## Finding the shear strain between [001] and [010] that gives Ti2SiGe (C2/m) a chosen mean nearest-neighbour distance

I tried to determine the shear strain between [001] and [010] at which Ti2SiGe (C2/m) reaches a mean nearest-neighbour distance of 2.589 Å, allowing a deviation of 0.002 Å. All runs were done with AM05 in VASP 6.6.1. Runs were possible only at 0, +1.8, +3.6 and +5.4 %, so I had to choose from these values.

The first calculation was at 0 %, and the result was 2.618 Å.
Since I had started at one end of the range and the result was too high, I could only move in one direction. I chose +3.6 % next, and it gave 2.588 Å.
That is close enough to the target of 2.589 Å, and the search ended after two runs.